## Finding a crystal with a chosen density among crystals that contain phosphorus

Target: density of 5.2 g/cm³ ± 0.1 g/cm³ among 12 crystals that contain phosphorus. Candidates are calculated one by one with PET-MAD-S 1.6 in UPET.

Candidates with their known mean atomic mass:

| candidate | mean atomic mass (u) |
|---|---|
| In4Sb2AsP (P3m1) | 101.09 |
| ZnSiBiP (R3m) | 83.35 |
| Ga2InAsP2 (Cm) | 65.19 |
| MnP (Pnma) | 42.96 |
| Li2PbSbP (P4mm) | 74.76 |
| Al2Ga2P3N (Fmm2) | 37.54 |
| AlB5P5N (P31m) | 20.83 |
| Al6As5P (Cm) | 47.29 |
| CuRu2P2I2 (F-43m) | 83.06 |
| GaB2P3 (Imm2) | 30.71 |
| ZnAl2P2I2 (P1) | 62.16 |
| Li4Zn4Sb3P (P-43m) | 57.13 |

Among crystals that contain phosphorus, a higher mean atomic mass has mostly gone with a higher density in earlier results. The search uses this to pick candidates.

ZnAl2P2I2 is calculated first and gives 3.7 g/cm³. Too low, so a crystal with a higher mean atomic mass is next: ZnSiBiP (mean atomic mass 83.35 u). It gives 5.7 g/cm³. Linear estimate: target near mean atomic mass 78.05 u. Li2PbSbP, at 74.76 u, is closest among those left and gives 5.3 g/cm³. That is within the tolerance around the target of 5.2 g/cm³, so this crystal is the answer. The search took three runs.